Search over strain along [001] under uniaxial stress for a target density of HfMo3N4 (C2/m)

It is to be determined at which strain along [001] under uniaxial stress the density of HfMo3N4 (C2/m) is 10.468 g/cm³, with a tolerance of 0.009 g/cm³. r2SCAN calculations in VASP are used for this. Runs are possible at -3, -2, -1 and 0 % and at no other settings.

A first run was made at -3 %, giving 10.529 g/cm³. Because stretching a crystal usually lowers its density, a value that is too high indicates on which side the next setting should lie. The run is therefore made with -2 %. It gives 10.469 g/cm³. This agrees with the target of 10.468 g/cm³ within the tolerance. The search is therefore completed, after two runs.